**Finding the biaxial strain in the (001) plane at which WO3 (ReO3 type) reaches a given strain normal to the plane**

Which biaxial strain in the (001) plane gives WO3 (ReO3 type) a strain normal to the plane of 0.205 %, to within 0.020 %? Calculations with BLYP in SIESTA are used to find out. Consider only -1.5, -0.75, +0.75 and +1.5 %, since runs at any other setting are not possible here.

The first run, at +1.5 %, gives -0.192 %. The current result is too low. It is known that a crystal that is stretched in a plane usually gets thinner across it. The search therefore moves to -0.75 %, which gives 0.102 %. From the last two runs, a linear estimate gives -1.54 %. The run at the nearest setting, -1.5 %, yields 0.211 %. Since this agrees with the target 0.205 % within the tolerance, the search stops here.